# Which pressure gives HC2 (P2_1/c) the wanted lattice parameter a

Runs with HSE06+D3 in VASP were used to locate the pressure at which the lattice parameter a of HC2 (P2_1/c) equals 9.51 Å to within 0.03 Å. We can run the calculations at 0, 2, 4 and 6 GPa and at no other setting.

At 0 GPa, the first calculation gives 9.92 Å. So far the value is too high. The next setting follows from the fact that pressure usually shortens the lattice parameters, which points to 2 GPa. Its result is 9.66 Å.

Linearly, the last two runs point to about 3.2 GPa. The nearest setting is 4 GPa, and the calculation there gives 9.50 Å. With this result inside the tolerance, the search is complete after three runs.

For reference, this is the full list of runs, in the sequence they were carried out:

```
pressure (GPa)	a (Å)
0	9.92
2	9.66
4	9.50
```